Search over share of Mg replaced by Cd for a target volume per atom of Mg3ZnO4 (Pmmm)

For Mg3ZnO4 (Pmmm), the share of Mg replaced by Cd is sought at which the volume per atom equals 10.4 Å³ to within 0.2 Å³. The runs were made in VASP with r2SCAN. The runs are limited to 0, 33.3, 66.7 and 100 %, and no other settings can be calculated.

A first run was made at 0 %, giving 9.4 Å³.
Since the first run, at an extreme setting, gave a value that was too low, the settings on one side only are left. The next run is made with 33.3 %, giving 10.5 Å³.
This agrees with the target of 10.4 Å³ within the tolerance. The search is therefore completed, after two runs.
By interpolation between the runs, a value of exactly 10.4 Å³ is expected at about 30.3 %.